**Search over pressure for a target mean nearest-neighbour distance in Al3NiW (I4mm)**

The question is at which pressure the mean nearest-neighbour distance of Al3NiW (I4mm) reaches 2.584 Å, within 0.003 Å. Calculations with SevenNet-l3i5 in SevenNet 0.13.0 answer it. Runs are available only at 0, 2.5, 5, 7.5 and 10 GPa.

Starting at 7.5 GPa, the calculation gives 2.554 Å.

So far the result is too low. Because pressure usually brings the atoms closer together, the search moved to 2.5 GPa. That run gave 2.578 Å.

The direction was right, and the step was too small. At 0 GPa, further on, the result is 2.592 Å.

The search ends without a match. The target of 2.584 Å falls between the results for 0 GPa and 2.5 GPa. These are adjacent settings. Neither is within the tolerance. 2.5 GPa comes closest, at 2.578 Å. Interpolating linearly gives about 1.4 GPa.